We searched for the pressure that gave Hf4WSi5 (R-3m) a lattice parameter c of 44.979 Å, within 0.040 Å. The calculations used r2SCAN in the unnamed code. The answer had to come from runs at 0, 3, 6 and 9 GPa. Those were the only settings allowed.

First we tried 0 GPa. That gave 45.591 Å. The current value was too high. The next step followed from the fact that pressure usually shortens the lattice parameters. We chose 6 GPa. It gave 45.003 Å. The result was close enough to the target of 44.979 Å. The search ended after two runs.